A numerical search through crystals that contain tellurium for a wanted band gap

I want to find, among 15 crystals that contain tellurium, one with a band gap of 2.77 eV, within 0.06 eV. I compute the candidates one after another with HSE06@PBE in GPAW. I took the crystal structures from a previous relaxation with PBE+D3(BJ).

The candidates and their known mean atomic masses:

| candidate | structure | mean atomic mass (u) |
|---|---|---|
| Sb6Te6Se2S | Cm | 112.4 |
| Ga5In3TeSe7 | Cm | 85.8 |
| Ga4TeSe2S | P2/m | 74.6 |
| GaIn3Te2Se2 | P3m1 | 103.4 |
| Al6TeSe2S3 | Cm | 45.3 |
| WMoTe2S2 | P3m1 | 99.9 |
| Hf4TeSe6S | P3m1 | 112.3 |
| ZnSnTe2 | R3m | 109.8 |
| P2TeO8 | C2/m | 28.9 |
| Mo2TeSeS2 | Cm | 77.1 |
| In8TeSe6S | R3m | 97.0 |
| GaIn3TeSe2S | P31m | 91.5 |
| MoTeSe | Pmma | 100.8 |
| W2Mo2Te3Se5 | P3m1 | 111.4 |
| BiSbTe2S | Cm | 123.6 |

Earlier results for crystals that contain tellurium show that those with a higher mean atomic mass mostly have a smaller band gap. I use this to guide the choice of the next candidate.

1. For the first candidate, Sb6Te6Se2S, the result is 0.45 eV.
2. The last value is too low. I continue with P2TeO8, whose mean atomic mass of 28.9 u is lower, and get 2.75 eV.

This crystal is the one I was looking for, so the search ends here.